Using MS2 in VASP, we look for the biaxial strain in the (11-20) plane at which V2MnCoAs2 (R3m) has a band gap of 0.583 eV, give or take 0.009 eV. The geometries used here come from an earlier relaxation with PBE. Runs are limited to -4.5, -3, -1.5 and 0 %, and no other setting can be chosen.

A first run at -4.5 % yields 0.399 eV. With the first result too low and the first setting already at the edge of the range, there is only one direction left to search. Running -3 % next gives 0.477 eV. From a straight line through the last two points, the target should lie near -1.0 %. The nearest setting we can use is -1.5 %, and it gives 0.538 eV. A linear estimate based on the last two runs points to about -0.4 %. At 0 %, the closest setting available, we obtain 0.585 eV. That is close enough to 0.583 eV to fall within the tolerance, and the search stops after four runs.